The task is to find the strain along [100] under uniaxial stress that puts the uniaxial stress of Ta3WO8 (Pmmm) at 3.966 GPa, with a tolerance of 0.500 GPa. We calculate with PBE, using VASP. The available settings are -1.6, -0.8, +0.8 and +1.6 %. There are no runs at any other setting.

First run, at +0.8 %: 2.256 GPa. We know that more stretching needs more tensile stress. With the current value too low, that points to +1.6 %, and the run there gives 4.274 GPa. That is close enough to 3.966 GPa, within the tolerance, so the search ends after two runs. If we interpolate between runs, the value 3.966 GPa falls at about +1.478 %.